Question: which of 13 crystals of space group P-3m1 that contain nitrogen reaches a transverse speed of sound of 3.41 km/s, within 0.09 km/s? I compute candidates one by one using PET-MAD-S 1.6 in UPET 0.3.1.

Each candidate's mean atomic mass is known in advance. The table gives it.

| candidate | mean atomic mass (u) |
|---|---|
| Zr2HfN3 | 67.2 |
| Ti3Mo3C2N4 | 42.6 |
| TiMoN2 | 43.0 |
| HfTa2N3 | 97.1 |
| Hf2MoN3 | 82.5 |
| HfRu2N3 | 70.4 |
| Be2CdN2 | 31.7 |
| Ti2NbN3 | 38.4 |
| Hf3CN2 | 95.9 |
| AlGa2N3 | 34.7 |
| CaBe2N2 | 17.2 |
| YIn2N3 | 60.1 |
| ScInN2 | 46.9 |

Among crystals of space group P-3m1 that contain nitrogen, a higher mean atomic mass has mostly gone with a lower transverse speed of sound in earlier results. This guides which candidate I try next.

First, HfTa2N3: 2.61 km/s. Since the value falls short, I move to a lower mean atomic mass and choose Hf2MoN3 (82.5 u). The result is 2.80 km/s. Drawing a straight line through the last two points, I expect the target at a mean atomic mass of roughly 35.6 u. I pick AlGa2N3 (34.7 u) and get 5.07 km/s. From a straight line through the two latest results, the target lies near a mean atomic mass of 69.7 u. HfRu2N3, with 70.4 u, is closest and gives 3.41 km/s. It matches the target of 3.41 km/s, and I stop after four runs.